## Which biaxial strain in the (10-10) plane puts the mean nearest-neighbour distance of GaInN2 (P3m1) where I want it

Target for GaInN2 (P3m1): a mean nearest-neighbour distance of 1.9940 Å, within 0.0010 Å. I change the biaxial strain in the (10-10) plane and calculate each setting with LDA in GPAW 26.7.0. My runs have to be done at one of -1, 0, +1 and +2 %.

The first run, at +1 %, gives 2.0009 Å. The current value is too high, and stretching a crystal usually moves its atoms apart. That points me to −1 %, which came out at 1.9856 Å. By a straight line through the last two results, the target lies at about +0.1 %. I ran the nearest setting, 0 %, and got 1.9944 Å. That matches 1.9940 Å within tolerance. Done.